Aim: find the thickness of a film with (100) faces at which Nb2C (Pnma) has a density of states near the Fermi level of 0.531 states/eV per atom, within 0.020 states/eV per atom, using PBE in CP2K 2026.2. The structures were relaxed beforehand with PBEsol, a different method. Settings are limited to 5.4, 10.9, 16.3 and 21.7 Å.

At 5.4 Å, the first run gives 0.958 states/eV per atom. Because the first run already sits at the end of the available range and its result is too high, the search continues on the one remaining side with 16.3 Å, which yields 0.532 states/eV per atom. This meets the target of 0.531 states/eV per atom within tolerance, and no further runs are needed.